The aim is to find, among 11 single layers that contain bromine, a crystal with an electron affinity of 5.603 eV, accepted within 0.080 eV. Each candidate is calculated separately with rev-vdW-DF2, using VASP.

For each candidate, the mean nearest-neighbour distance is already known from previous calculations and is listed below.

```
candidate   mean nearest-neighbour distance (Å)
CrSBr                                     2.421
Al2InTlBr8                                2.632
WBr2O2                                    2.086
CrBr3                                     2.502
MoBr2O2                                   2.038
AuBr                                      2.506
CrCoS2Br2                                 2.346
Cu2ReBr6                                  2.390
CdNi2Br6                                  2.567
NbS2Br2                                   2.399
AlTlBr4                                   2.634
```

Previous results for single layers that contain bromine point to a common trend, in which candidates with a larger mean nearest-neighbour distance mostly have a smaller electron affinity. This trend is used to pick the next candidate.

1. Starting with CrBr3, the calculated electron affinity is 4.846 eV.
2. The last result falls short of the target, so CrCoS2Br2 is calculated next, with a smaller mean nearest-neighbour distance of 2.346 Å. It gives 5.744 eV.
3. The last two results, joined by a straight line, meet the target at a mean nearest-neighbour distance of about 2.370 Å. Of the remaining crystals, Cu2ReBr6 (2.390 Å) is closest. It gives 5.420 eV.

At this point the workflow stops. The rule used to choose candidates, together with the results gathered, places the wanted mean nearest-neighbour distance between 2.346 Å and 2.390 Å. None of the candidates not yet computed has a value in that interval, so no further run is started. The nearest result was that of CrCoS2Br2, 5.744 eV.